A target mean nearest-neighbour distance among crystals of space group P3m1

Calculations with PBE in Quantum ESPRESSO search 11 crystals of space group P3m1 for a mean nearest-neighbour distance of 2.383 Å, within 0.060 Å. One candidate is calculated at a time. For all candidates, the mean atomic mass is known in advance. The values are as follows.

| candidate | mean atomic mass (u) |
|---|---|
| HfSiC2 | 57.6 |
| KNaPb7 | 168.1 |
| TiSiC2 | 25.0 |
| MnCd2NiS4 | 58.3 |
| Ge2Pb3C | 129.8 |
| YInN2 | 57.9 |
| ZrSiC2 | 35.8 |
| Ga3As2N | 62.2 |
| InBAsP | 57.9 |
| InSn | 116.8 |
| Ga2InB3N6 | 30.9 |

In crystals of space group P3m1, the mean atomic mass and the mean nearest-neighbour distance mostly rise together, as earlier results show. Those with a higher mean atomic mass thus tend to have a larger mean nearest-neighbour distance. This guided the search.

1. The first calculation, for YInN2, gives 2.208 Å.
2. This lies below the target. A higher mean atomic mass is needed. MnCd2NiS4 has 58.3 u and gives 2.389 Å.

This crystal is therefore the one sought.